Among crystals that contain indium: which crystal has the band gap we need

We look for a band gap of 2.22 eV, within 0.09 eV, among 14 crystals that contain indium. The band gap is calculated with AM05 in VASP, one candidate at a time. The structures used here come from an earlier relaxation with PBE.

Each candidate comes with a known mean atomic mass, listed here:

| candidate | structure | mean atomic mass (u) |
|---|---|---|
| Y3In2N5 | R-3m | 57 |
| ScGaIn2O6 | R3 | 44 |
| GaInCu2Se4 | I-42m | 78 |
| In2O3 | R-3c | 56 |
| YGaIn2O6 | R3 | 48 |
| CsInBrF2 | Imm2 | 73 |
| LaGaIn2O6 | R3 | 53 |
| LaInSb | I4_1md | 125 |
| ScAl2In3N6 | P31m | 44 |
| AlIn2N3 | P3m1 | 50 |
| La2Ga5In5Pt | I-4m2 | 107 |
| GaInCo2Cu2 | P-6m2 | 72 |
| YScInN3 | P3m1 | 48 |
| GaIn3Sb4 | Cm | 113 |

Among crystals that contain indium, a higher mean atomic mass mostly goes with a smaller band gap, according to earlier results. That helps us pick the next candidate.

The first candidate is GaIn3Sb4. Its band gap comes out as 0.00 eV.

This is too low, so we go to a crystal with a lower mean atomic mass. That is LaGaIn2O6, with 53 u. Its result is 1.79 eV.

Too low. The next candidate should have a lower mean atomic mass. We choose ScGaIn2O6, whose mean atomic mass is 44 u, and get 2.21 eV.

It meets the target within the tolerance. We have found our crystal.